We require the share of Co replaced by Pd that brings the volume per atom of Co (hcp) to 14.30 Å³ (tolerance 0.20 Å³). Runs were made with VASP at the r2SCAN level. Calculations can only be run at the following settings: 0, 37.5, 50, 75 and 100 %.

Starting at 100 %, the value obtained is 15.06 Å³. Because the first setting was at the edge of the range and its value was too high, the remaining settings all lie in one direction. 50 % follows and returns 13.17 Å³.

A straight line through the last two runs suggests 80 %. The nearest setting that can be used is 75 %, giving 14.22 Å³. This meets the target of 14.30 Å³ within tolerance. The search is complete after three runs.